The question is which biaxial strain in the (0001) plane gives WSe2 (P6_3/mmc) a volume per atom of 19.560 Å³, within 0.030 Å³. It is answered by calculations with PBE+D3(BJ), carried out in VASP. Calculations are available only at the following settings: -1, -0.5, 0, +0.5 and +1 %.

The search begins at 0 %, which gives 19.868 Å³.

The next run uses -1 % and gives 19.551 Å³. This choice follows from the value so far being too high, since stretching a crystal usually gives it more volume.

This is within the tolerance, and the search ends after two runs.